Ti2NiWSi4 (Pm): the biaxial strain in the (001) plane that gives a density of 6.952 g/cm³ within 0.010 g/cm³ is sought. Each run uses PBEsol in VASP. The grid of settings is fixed at -2.4, -1.2, 0, +1.2 and +2.4 %, so every run has to use one of these.

Run 1: 0 %, result 6.847 g/cm³.

Current result: too low. Because stretching a crystal usually lowers its density, -2.4 % is the setting to try next. The run gives 6.949 g/cm³.

Close enough to the target of 6.952 g/cm³. Search finished.